Candidates come from a set of 12 crystals that contain aluminium, and r2SCAN+D3(BJ) calculations in the unnamed code give the band gap of each in turn until one reaches 4.088 eV, within 0.100 eV. The table below collects the mean nearest-neighbour distance of the candidates from earlier calculations.

```
candidate,mean nearest-neighbour distance (Å)
ScAlTe3 (P3m1),2.7483
AlGaO3 (Cm),1.8169
ScAlN2 (Cm),2.0749
MgAl2O4 (spinel),1.9153
AlIn3Se4 (P1),2.5467
AlCuS2 (I-42d),2.2639
Al3Ga2InAs6 (P31m),2.4574
AlAgO2 (R-3m),1.9586
AlInP2 (P-4m2),2.4164
NbAlRhRu (P4mm),2.6037
ScAlIn2O6 (Cm),1.9743
AlCuO2 (P6_3/mmc),1.8656
```

Among crystals that contain aluminium, a larger mean nearest-neighbour distance mostly goes with a smaller band gap, according to earlier results. The search uses this to choose among the candidates. First, we calculate AlInP2 and obtain 1.892 eV. This is too low, so the next candidate has a smaller mean nearest-neighbour distance: AlAgO2, at 1.9586 Å. It gives 1.892 eV. The result lies below the target. We move to a smaller mean nearest-neighbour distance and take AlGaO3 (1.8169 Å), which yields 4.042 eV. This crystal is the one the search looks for, so the search ends here.